Calculations with LDA in VASP 6.6.1 are used to determine the pressure at which the change in volume per atom of Al2PN (P3m1) equals -2.749 %, within 0.200 %. Calculations are available only at the following settings: 1.5, 3, 4.5 and 6 GPa.

The first run, at 3 GPa, gives -2.345 %. The value is too high. One run does not indicate the direction, so a second run follows at 4.5 GPa, giving -3.429 %. Neither 3 GPa nor 4.5 GPa gives a result within the tolerance of the target value, although the target of -2.749 % lies between their results and no setting lies between them. The best available result is -2.345 %, at 3 GPa. By linear interpolation, the target would be reached near 3.6 GPa.